At what pressure does the lattice parameter a of HfTi2TaSi8 (Pm) reach 7.0812 Å, to within 0.0080 Å? We answer this with calculations using PBEsol in VASP. The setting cannot be varied freely here, because results can be obtained at 0, 2, 4, 6 and 8 GPa and at no other values.

At 4 GPa, the starting point, the result is 6.9879 Å.

So far the value is too low. Since pressure usually shortens the lattice parameters, the next setting should lie on the side that corrects this, and we therefore try 0 GPa, which gives 7.0776 Å. This falls within the tolerance, and with it the search ends after two runs in all.